# Target mean nearest-neighbour distance: candidates among crystals of two elements

Which of 14 crystals of two elements has a mean nearest-neighbour distance of 2.790 Å, within 0.040 Å? We calculate the mean nearest-neighbour distance one candidate at a time with rVV10 in the unnamed plane-wave code. For every candidate, the mean atomic mass is known beforehand and given below.

```json
[
  {"candidate": "PbBr2", "structure": "CdI2 type", "mean atomic mass (u)": 122.3},
  {"candidate": "SiS2", "structure": "P2_1/c", "mean atomic mass (u)": 30.7},
  {"candidate": "Bi8S9", "structure": "R-3m", "mean atomic mass (u)": 115.3},
  {"candidate": "PbTe", "structure": "Cmcm", "mean atomic mass (u)": 167.4},
  {"candidate": "ZrSe2", "structure": "P6_3/mmc", "mean atomic mass (u)": 83.1},
  {"candidate": "NiO", "structure": "P4/nmm", "mean atomic mass (u)": 37.3},
  {"candidate": "CoCl3", "structure": "P3_212", "mean atomic mass (u)": 41.3},
  {"candidate": "InS", "structure": "P6_3/mmc", "mean atomic mass (u)": 73.4},
  {"candidate": "HfS2", "structure": "CdI2 type", "mean atomic mass (u)": 80.9},
  {"candidate": "SnO", "structure": "wurtzite", "mean atomic mass (u)": 67.4},
  {"candidate": "GeS", "structure": "NiAs type", "mean atomic mass (u)": 52.3},
  {"candidate": "Nb2S5", "structure": "Pmmn", "mean atomic mass (u)": 49.4},
  {"candidate": "SnSe", "structure": "Cmcm", "mean atomic mass (u)": 98.8},
  {"candidate": "ReTe2", "structure": "CdI2 type", "mean atomic mass (u)": 147.1}
]
```

For crystals of two elements, earlier results link a higher mean atomic mass to a larger mean nearest-neighbour distance in most cases. Candidates are picked with this in mind. The first candidate is HfS2, and its mean nearest-neighbour distance comes out as 2.569 Å. To raise the value, the next candidate has a higher mean atomic mass. This is SnSe at 98.8 u, giving 2.766 Å. With 2.766 Å, SnSe reaches the target of 2.790 Å after two runs.